We search 13 crystals of space group I4/mmm for a crystal whose density of states near the Fermi level is 0.441 states/eV per atom to within 0.010 states/eV per atom. Each candidate is calculated separately with PW91, using GPAW 26.7.0.

For each candidate, the volume per atom is available from earlier calculations:

```
candidate,volume per atom (Å³)
LuAu2B2C,13.9
TiAl3,16.0
TaAl3,16.0
VNi3,11.2
YNi2B2C,10.9
NbNi3,12.4
Li3Ag,16.9
Li3In,18.6
K2PdF4,17.8
Si2Sn,19.9
Bi2TeO2,20.7
LuNi2B2C,10.6
Li3Pd,14.9
```

Earlier results for crystals of space group I4/mmm show that those with a larger volume per atom mostly have a lower density of states near the Fermi level, and we use this to guide the choice. Starting with YNi2B2C, we obtain 0.486 states/eV per atom. The result lies above the target, so we pick VNi3, whose volume per atom of 11.2 Å³ is larger. Its result is 0.705 states/eV per atom. With VNi3, the result moved the wrong way. The rule of thumb is only a rough guide, and the volume per atom is not all that matters. We carry on. Since the result is above the target, the next candidate should have a larger volume per atom. We choose Li3Ag (16.9 Å³), which gives 0.371 states/eV per atom. The result is too low. Going to a smaller volume per atom leads us to TaAl3 (volume per atom 16.0 Å³), with a result of 0.160 states/eV per atom. Contrary to the rule of thumb, TaAl3 takes us away from the target. More than the volume per atom is at play, so the search continues. Because the last result is too low, the next choice is NbNi3, a crystal with a smaller volume per atom (12.4 Å³). It gives 0.436 states/eV per atom. That is within the tolerance, so the search ends with this crystal.